Objective: a bulk modulus of 219.05 GPa ± 8.00 GPa among 12 crystals that contain titanium. Method: vdW-DF-cx in SIESTA 5.4.2, one candidate per run. The candidates and their volumes per atom, as obtained in earlier calculations, are listed here.

\begin{tabular}{lr}
\hline
candidate & volume per atom (Å³) \\
\hline
TiPbSeO2 (P4/mmm) & 16.4 \\
TiVN2 (P4/mmm) & 9.0 \\
TiPbSO2 (P4/mmm) & 15.2 \\
TiSnF8 (Cmmm) & 13.1 \\
LiTiAlPd (F-43m) & 14.4 \\
TiO2 (rutile) & 10.4 \\
TiO2 (I4\_1/amd) & 11.4 \\
TiZnCu2S4 (I-42m) & 18.7 \\
TiCo (CsCl type) & 12.8 \\
TiO2 (fluorite) & 9.2 \\
TiN (rock salt) & 9.4 \\
HfTiO4 (I4\_1md) & 11.5 \\
\hline
\end{tabular}

For crystals that contain titanium, earlier results link a larger volume per atom to a mostly lower bulk modulus. The next candidate is chosen on that basis.

TiZnCu2S4 is calculated first and gives 87.13 GPa. Since the result is below target, LiTiAlPd is chosen for its smaller volume per atom of 14.4 Å³. It gives 121.37 GPa. The value falls short of the target. Next is TiO2 (rutile), which has a smaller volume per atom (10.4 Å³). Result: 223.95 GPa. This crystal meets the target, and no further candidates need to be checked.